### A search by surface energy among films that contain iron

Search among 12 films that contain iron for a surface energy of 2.28 J/m², within 0.05 J/m². Each surface energy is calculated separately, with PBEsol in Quantum ESPRESSO 7.5.

Each candidate has a known mean nearest-neighbour distance from earlier work. The values are these:

| candidate | crystal structure | film | mean nearest-neighbour distance (Å) |
|---|---|---|---|
| FeCu(11-20) | R-3m | 8.7 Å | 2.4226 |
| LiFe6Ge4(0001) | R-3m | 6.4 Å | 2.4642 |
| FeCo2WP2(100) | Pmn2_1 | 7.2 Å | 2.2284 |
| FeCo2NiB2(110) | Fmm2 | 3.6 Å | 1.9576 |
| Fe2Ni(0001) | CdI2 type | 12.1 Å | 2.3724 |
| FeCo(010) | Cmmm | 15.9 Å | 2.3976 |
| Fe3Ni2(0001) | R-3m | 8.1 Å | 2.3199 |
| Fe3Pd(110) | Fm-3m | 4.1 Å | 2.4236 |
| FeCoNi2(110) | Pmmm | 4.0 Å | 2.3809 |
| Fe2B(101) | I4/mcm | 6.4 Å | 2.0490 |
| FeCoB2(010) | Pmc2_1 | 3.9 Å | 1.8589 |
| FeNi(110) | P4/mmm | 3.5 Å | 2.3947 |

Among films that contain iron, earlier results link the two properties. When the mean nearest-neighbour distance is larger, the surface energy is mostly lower. The choice follows this.

The search begins with Fe2B(101), whose surface energy is 3.14 J/m².

Too high. Next comes a crystal with a larger mean nearest-neighbour distance, Fe3Pd(110) (2.4236 Å). Result: 2.10 J/m².

Linear estimate from the last two results: a mean nearest-neighbour distance of about 2.3588 Å. The nearest remaining candidate is Fe2Ni(0001) (2.3724 Å). Result: 2.57 J/m².

Draw a straight line through the last two results. The target falls at a mean nearest-neighbour distance of roughly 2.4040 Å. Next: FeCo(010), with 2.3976 Å. It gives 2.63 J/m².

With FeCo(010) the result got worse, not better. So the mean nearest-neighbour distance is not the whole story. The search continues. Since the result is too high, the next candidate has a larger mean nearest-neighbour distance. This is FeCu(11-20), with 2.4226 Å. Its result: 2.27 J/m².

This crystal matches the target 2.28 J/m². The search stops after five runs.